## Finding the share of Al replaced by Ga at which AlN (wurtzite) reaches a target band gap

Which share of Al replaced by Ga gives AlN (wurtzite) a band gap of 2.9 eV? We accept results within 0.1 eV. The calculations use Quantum ESPRESSO 7.5 with PBE. The atomic positions and cells had been relaxed with PBEsol before these runs. Only a fixed set of settings can be used. These are 0, 25, 50, 75 and 100 %.

The first setting is 75 %. It gives 2.4 eV. This is too low. One run does not show which way to go, so we try 50 %. It gives 2.9 eV. It is within the tolerance. So two runs were enough to reach the target.